At what biaxial strain in the (001) plane does the band gap of SnSiO4 (Cmmm) come to 2.245 eV, within 0.010 eV? To find out, we ran LDA calculations in CP2K at several settings. Only the settings -0.5, 0, +0.5 and +1 % are available for runs, so the search is limited to these.

The first run, at -0.5 %, gives 2.499 eV. Since the extreme setting we began with gave a value that was too high, the search could only proceed in one direction. Running +0.5 % next gave 2.328 eV.

Fitting a straight line through the two most recent results gives about +0.99 %, and the nearest setting, +1 %, yields 2.246 eV. That is close enough to the target of 2.245 eV, and no further runs are needed.